The goal is to find the biaxial strain in the (0001) plane at which the volume per atom for Ru4Si3Ge (R3) comes to 13.117 Å³, within 0.040 Å³. I ran r2SCAN calculations in GPAW 26.7.0 at several settings. We can only run at -1.5, 0, +1.5 and +3 %, which means the closest match among those is the best we can report.

I started at 0 % and got 13.408 Å³. The current value is too high, and stretching a crystal usually gives it more volume. That makes -1.5 % the sensible next step. It gave 13.136 Å³. The search ends at -1.5 %, with 13.136 Å³ against 13.117 Å³, after two runs in total.